The task is to find the biaxial strain in the (001) plane at which Sr2TiNbO6 (P4/mmm) has a density of 5.501 g/cm³, to within 0.020 g/cm³. The calculations use PBEsol in the unnamed code. We can only run the calculation at the following settings: 0, +1.5, +3 and +4.5 %.

Our first calculation is at +3 %. It gives 5.270 g/cm³. The value so far is too low. Since stretching a crystal usually lowers its density, the next run uses +1.5 %, which gives 5.389 g/cm³.

A straight line through the last two runs reaches the target at about +0.1 %. The nearest setting available is 0 %, and it gives 5.512 g/cm³. This matches the target of 5.501 g/cm³ within the tolerance, so the search stops after three runs.